Which of 11 crystals that contain hafnium has a band gap of 5.4 eV, give or take 0.2 eV? To answer this, we calculate the band gap of one candidate after another, using mTASK in VASP 6.6.1. The crystal structures used here had been relaxed beforehand with r2SCAN. The following table shows the known mean atomic mass of all candidates.

```
candidate,mean atomic mass (u)
HfRhBi (half-Heusler),163.5
LiHfAlPd (F-43m),79.7
Hf3TiO8 (P-43m),59.3
HfZnCu2S4 (I-42m),62.4
HfRhSb (half-Heusler),134.4
HfO2 (P2_1/c),70.2
HfSi3O8 (C2/m),32.6
HfSi2GeO8 (Pm),36.3
HfSnO4 (P2_1/c),60.2
HfRhP (half-Heusler),104.1
Ba2HfTiO6 (P4mm),59.7
```

Among crystals that contain hafnium, earlier results show that the band gap is mostly smaller when the mean atomic mass is higher, which gives us a sensible order in which to test the candidates.

Our first choice is Ba2HfTiO6. Its band gap is 3.7 eV.

Too low. A crystal with a lower mean atomic mass should bring us closer, so we try HfSi2GeO8 with 36.3 u, which gives 3.5 eV.

The rule of thumb fails for HfSi2GeO8, whose result lies further from the target than before. The mean atomic mass alone does not settle the matter, and we carry on. Since we are below the target, the next candidate should have a lower mean atomic mass. We choose HfSi3O8, whose mean atomic mass is 32.6 u, and get 5.4 eV.

This is the crystal we wanted, found after three runs.